Using r2SCAN in the unnamed plane-wave code, the density is calculated for one candidate after another, in order to find which of 14 crystals of space group Cm that contain selenium reaches 6.081 g/cm³ within 0.100 g/cm³.

The table below lists the mean atomic mass of each candidate, which is already known.

| candidate | mean atomic mass (u) |
|---|---|
| CuAg2Se3C3N3 | 50 |
| Zn4Cd2Se3S3 | 68 |
| BeCu2SiSeS3 | 42 |
| Zn2TeSe | 84 |
| ZnBe2CdSe4 | 64 |
| ZnGaAuSe3 | 95 |
| Zn3HgSe4 | 89 |
| ZnAu2SnSe3S | 106 |
| ZnCdTeSe | 96 |
| NaLi2TaSe3S | 61 |
| Cd2TeSe | 108 |
| Mg3Cd2Te3Se2 | 84 |
| Cu2HgSiSe3S | 78 |
| Cd3TeSeS | 96 |

Among crystals of space group Cm that contain selenium, a higher mean atomic mass has in earlier results mostly gone with a higher density, and the search is guided accordingly.

The first candidate is BeCu2SiSeS3, whose density comes out as 4.068 g/cm³. The result lies below the target. The next choice is therefore Cu2HgSiSe3S, whose mean atomic mass of 78 u is higher. Its result is 5.990 g/cm³. This crystal is therefore the one sought, and the search ends.